Determination of the pressure that yields a prescribed lattice thermal conductivity at 300 K in AlP (zinc blende)

At which pressure does the lattice thermal conductivity at 300 K of AlP (zinc blende) come to 86.7 W/(m K), within 0.1 W/(m K)? This is determined below with PBEsol in VASP 6.6.1. The settings considered here are restricted to 0, 0.5, 1 and 1.5 GPa.

The search is begun at 0.5 GPa, where 86.1 W/(m K) is found. The value is too low. To determine which way the setting should be changed, a further run is performed at 1.5 GPa, which gives 86.9 W/(m K).

The results at 0.5 GPa and 1.5 GPa enclose the target. A run at 1 GPa, between the two, gives 86.7 W/(m K). With this value, the target of 86.7 W/(m K) is met within the tolerance, so the search was ended after three runs.